**On the strain along [0001] under uniaxial stress required for a given volume per atom of Zn2TeSe (P3m1)**

The question considered here is which strain along [0001] under uniaxial stress gives Zn2TeSe (P3m1) a volume per atom of 26.23 Å³, to within 0.03 Å³. It is answered with PBE calculations carried out in VASP 6.6.1. The set of settings at which calculations were possible is limited to -3.6, -2.4, -1.2 and 0 %.

The first calculation, at 0 %, gives 26.56 Å³.

At this stage the result is too high. It is known that stretching a crystal usually gives it more volume, and the search therefore moves to −2.4 %. This setting gives 26.21 Å³. With this result inside the tolerance, the search is complete after two runs.